### Finding the shear strain between [100] and [001] that gives AlTlSb2 (P-4m2) a chosen mean nearest-neighbour distance

The shear strain between [100] and [001] is varied until the mean nearest-neighbour distance of AlTlSb2 (P-4m2), calculated with PBEsol in VASP 6.6.1, lies within 0.0007 Å of 2.7241 Å. The choice is limited to 0, +1.5, +3 and +4.5 %, since runs are possible only there.

A first run at +1.5 % yields 2.7292 Å. Too high, but a single run gives no direction. A second run at +4.5 % gives 2.7203 Å. The last two runs, joined by a straight line, point to about +3.2 %. At +3 %, the nearest available setting, the value is 2.7244 Å. The search therefore ends, since the result is within the tolerance.

All runs described above are collected here in order.

| strain (%) | mean nearest-neighbour distance (Å) |
|---|---|
| 1.5 | 2.7292 |
| 4.5 | 2.7203 |
| 3 | 2.7244 |